## Locating a desired elastic constant C33 among crystals of space group R3m

To find a crystal with an elastic constant C33 of 139.0 GPa (tolerance 10.0 GPa) among 12 crystals of space group R3m, we calculated candidates individually with PET-MAD-S 1.6 in UPET. The mean nearest-neighbour distance of each candidate, known from earlier calculations, is listed in the following table.

| candidate | mean nearest-neighbour distance (Å) |
|---|---|
| Ga4InAs4N | 2.32 |
| TaSiC2 | 1.95 |
| MgZnTe2 | 2.69 |
| AgInTe2 | 2.77 |
| ZrHf2AsC | 2.46 |
| GaIn4As3P2 | 2.53 |
| Al3B2As2P3 | 2.18 |
| GaB6Sb2As5 | 2.11 |
| Mg2ZnHgTe4 | 2.75 |
| AlCuTe2 | 2.57 |
| Mo4Ge3Sn | 2.55 |
| Si4SnC5 | 1.90 |

Earlier results for crystals of space group R3m show that those with a larger mean nearest-neighbour distance mostly have a lower elastic constant C33, and this trend guided the choice of candidates. Starting with AgInTe2, we obtain an elastic constant C33 of 52.5 GPa. The result falls short of the target. Moving to a smaller mean nearest-neighbour distance, we calculated AlCuTe2 (2.57 Å) and obtained 90.8 GPa. Following the linear estimate of about 2.32 Å for the mean nearest-neighbour distance, the next candidate was Ga4InAs4N (2.32 Å), which yields 149.8 GPa. From the last two results, a straight line meets the target at a mean nearest-neighbour distance of roughly 2.37 Å. Among those left, ZrHf2AsC is nearest with 2.46 Å, and its result is 240.2 GPa. Contrary to expectation, ZrHf2AsC brought the result further away. Other factors besides the mean nearest-neighbour distance play a role, and the search goes on. With the value above the target, we turned to Mo4Ge3Sn, whose mean nearest-neighbour distance is larger at 2.55 Å, giving 135.8 GPa. Accordingly, this is the crystal being sought, found after five runs.